The task is to find, among 12 crystals that contain aluminium, a crystal whose maximum zone-centre phonon frequency without LO shift is 265.1 cm⁻¹ within 20.0 cm⁻¹. Each candidate is calculated in turn with MACE-MPA-0, using MACE.

The known mean atomic masses of the candidates are these.

| candidate | structure | mean atomic mass (u) |
|---|---|---|
| Al4Ag3 | R3m | 61.6 |
| AlInO3 | I4/mcm | 38.0 |
| AlBiSbAs | R3m | 108.2 |
| LuSc2AlO6 | R3 | 38.8 |
| AlCd | Fd-3m | 69.7 |
| AlGaIn2Se6 | P-6m2 | 80.0 |
| AlGa2AsN2 | P3m1 | 44.9 |
| TiAlNi4 | F-43m | 51.6 |
| AlNi3C | Pm-3m | 43.0 |
| Al2CoPt | P4/mmm | 77.0 |
| LuYScAlO6 | R3 | 43.2 |
| Al2Co3Au3 | Fmmm | 102.7 |

Among crystals that contain aluminium, a higher mean atomic mass has mostly gone with a lower maximum zone-centre phonon frequency without LO shift in earlier results, and this guides which candidate to try. The search opens with Al2CoPt, which gives 324.6 cm⁻¹. The result is above the target. The next candidate should have a higher mean atomic mass, and AlGaIn2Se6, at 80.0 u, gives 310.8 cm⁻¹. Since the value is too high, we choose Al2Co3Au3, with a higher mean atomic mass of 102.7 u, and obtain 272.2 cm⁻¹. With this result we have found the crystal sought, and the search ends.